Screening crystals of space group Im-3m for a target volume per atom

Which of the 11 crystals of space group Im-3m reaches a volume per atom of 32.6 Å³, within 0.9 Å³? We answer this by calculating candidates one at a time with PBE in VASP. Below is the mean atomic mass of each candidate, which is available before any of the new calculations.

```
candidate,mean atomic mass (u)
Si2P3,30
CaF7,22
LuH4,36
Ru4Si3,70
P3C,26
SiSe4,69
MoH4,20
Si4F,26
Ge3S,62
InSb4,120
AuPd3,129
```

For crystals of space group Im-3m, previous results suggest that the mean atomic mass and the volume per atom tend to rise together: a higher mean atomic mass mostly means a larger volume per atom. The search makes use of this.

We started with Ge3S, which gives 19.3 Å³. The result is below the target, which points to a crystal with a higher mean atomic mass. Next is InSb4 (120 u), giving 32.8 Å³. With this value inside the tolerance, the search is complete and this crystal is the answer.